Looking for the pressure that puts the volume per atom of CoB (Pnma) at 7.55 Å³ to within 0.01 Å³, using r2SCAN calculations in GPAW 26.7.0. The available settings are limited to 0, 2.5, 5 and 10 GPa, and the answer must be sought among these.

First run at 0 GPa: 7.61 Å³. 5 GPa is the next setting to try, since the current value is too high and pressure lowers the volume per atom. It comes out at 7.50 Å³. The linear estimate says about 2.7 GPa. We ran the nearest available setting, 2.5 GPa, and got 7.55 Å³. That meets the target: 2.5 GPa gives 7.55 Å³, after three runs.